The task was to find a crystal with a surface energy of 1.75 J/m², within 0.07 J/m², among 9 films with (110) faces. Calculations used PBEsol in Quantum ESPRESSO, one crystal after another. Earlier work had computed the mean nearest-neighbour distance for all candidates. The values follow.

<table>
<tr><th>candidate</th><th>crystal structure</th><th>film</th><th>mean nearest-neighbour distance (Å)</th></tr>
<tr><td>HfTiNbC3(110)</td><td>I4mm</td><td>6.7 Å</td><td>2.1511</td></tr>
<tr><td>Ni3Sn4(110)</td><td>C2/m</td><td>11.4 Å</td><td>2.5339</td></tr>
<tr><td>NiPtSi2(110)</td><td>P4mm</td><td>4.6 Å</td><td>2.3339</td></tr>
<tr><td>Cu2AuSn(110)</td><td>Cmcm</td><td>10.0 Å</td><td>2.5929</td></tr>
<tr><td>AlIn4N5(110)</td><td>C2/m</td><td>9.1 Å</td><td>2.1005</td></tr>
<tr><td>TiMoN(110)</td><td>I4_1md</td><td>5.9 Å</td><td>1.9614</td></tr>
<tr><td>NaBr(110)</td><td>rock salt</td><td>8.4 Å</td><td>2.8603</td></tr>
<tr><td>Al2CoCu(110)</td><td>P4/mmm</td><td>8.0 Å</td><td>2.4303</td></tr>
<tr><td>Al2CoRu(110)</td><td>P4/mmm</td><td>8.2 Å</td><td>2.4648</td></tr>
</table>

Among films with (110) faces, a larger mean nearest-neighbour distance had mostly gone with a lower surface energy in earlier results. We used this to choose.

NaBr(110) was calculated first. The surface energy was 0.29 J/m².

The value fell short, so we moved to a smaller mean nearest-neighbour distance. NiPtSi2(110), at 2.3339 Å, gave 0.98 J/m².

That was too low. So a crystal with a smaller mean nearest-neighbour distance came next: AlIn4N5(110), with 2.1005 Å. It gave 1.87 J/m².

We drew a straight line through the last two results. It reached the target at a mean nearest-neighbour distance of about 2.1320 Å. The closest remaining candidate was HfTiNbC3(110) (2.1511 Å). It gave 1.73 J/m².

That was within the tolerance, so this crystal was the one sought. No more crystals were tried.